Selecting among crystals that contain magnesium by bulk modulus

Which of 12 crystals that contain magnesium has a bulk modulus of 82.06 GPa, within 5.00 GPa? To answer this, the candidates are calculated one at a time with PBEsol in the unnamed code. For each candidate, the formation energy is already known from earlier calculations. The following table gives these values.

```json
[
  {"candidate": "MgHfAl2O6", "structure": "R3", "formation energy (eV/atom)": -3.109},
  {"candidate": "MgZn2Cu", "structure": "P4/mmm", "formation energy (eV/atom)": -0.066},
  {"candidate": "MgZrN2", "structure": "P3m1", "formation energy (eV/atom)": -1.389},
  {"candidate": "Mg2ZnHgTe4", "structure": "I-42m", "formation energy (eV/atom)": -0.536},
  {"candidate": "Mg4TiSiO8", "structure": "F-43m", "formation energy (eV/atom)": -2.882},
  {"candidate": "MgScGe", "structure": "P6_3/mmc", "formation energy (eV/atom)": -0.511},
  {"candidate": "Mg4ZrGeO8", "structure": "I-4", "formation energy (eV/atom)": -2.589},
  {"candidate": "Mg2Zn2CdS5", "structure": "R3m", "formation energy (eV/atom)": -1.008},
  {"candidate": "Mg2ZnCdO4", "structure": "C2/m", "formation energy (eV/atom)": -1.921},
  {"candidate": "CaMgBiF", "structure": "P4/nmm", "formation energy (eV/atom)": -1.759},
  {"candidate": "MgTa2O6", "structure": "C2/m", "formation energy (eV/atom)": -2.845},
  {"candidate": "MgCuP", "structure": "P6_3/mmc", "formation energy (eV/atom)": -0.416}
]
```

Among crystals that contain magnesium, the formation energy and the bulk modulus mostly move in opposite directions. So a higher formation energy points to a lower bulk modulus. This guides the next choice.

1. The search starts with Mg4ZrGeO8. It gives 94.17 GPa.
2. The result is too high. The next candidate is Mg2ZnCdO4, with a higher formation energy of −1.921 eV/atom. It gives 158.43 GPa.
3. The value for Mg2ZnCdO4 does not follow the rule of thumb. It moved away from the target. Other factors besides the formation energy matter. The search continues. As the value exceeded the target, the next candidate was MgCuP, whose formation energy was higher at −0.416 eV/atom. The result was 90.64 GPa.
4. A straight line through the last two results puts the target at a formation energy of about −0.226 eV/atom. Of the candidates left, MgZn2Cu comes nearest, at −0.066 eV/atom. It gives 80.55 GPa.

The value is close enough to 82.06 GPa. This crystal is therefore the answer.